Target Fermi velocity in crystals of space group I4/mmm

The aim is to find which of 10 crystals of space group I4/mmm has a Fermi velocity of 3.50 ×10⁵ m/s, within 0.20 ×10⁵ m/s. The Fermi velocity is calculated for one candidate at a time with rSCAN in VASP. The crystal structures were relaxed with PBEsol before these calculations. The mean atomic mass is already known for every candidate and is listed below.

\begin{tabular}{lr}
\hline
candidate & mean atomic mass (u) \\
\hline
Mn3Sn & 70.9 \\
BePd2 & 74.0 \\
ScAg2 & 86.9 \\
Mn3Ga & 58.6 \\
LuAg2 & 130.2 \\
HfPd2 & 130.4 \\
ZrPd2 & 101.4 \\
CrCo2 & 56.6 \\
YAg2 & 101.5 \\
VNi3 & 56.8 \\
\hline
\end{tabular}

In earlier results for crystals of space group I4/mmm, the mean atomic mass and the Fermi velocity mostly rise together: a higher mean atomic mass comes with a higher Fermi velocity. This is used to select candidates.

For the first candidate, HfPd2, the Fermi velocity comes out as 4.46 ×10⁵ m/s.

Above target. Next is YAg2, chosen for its lower mean atomic mass (101.5 u), with the result 6.07 ×10⁵ m/s.

For YAg2, the result departs from the rule of thumb and moves away from the target. Factors besides mean atomic mass play a role here. The search proceeds. To bring the value down, Mn3Ga is calculated next, with a lower mean atomic mass of 58.6 u. It yields 3.52 ×10⁵ m/s.

This crystal meets the target, which ends the search.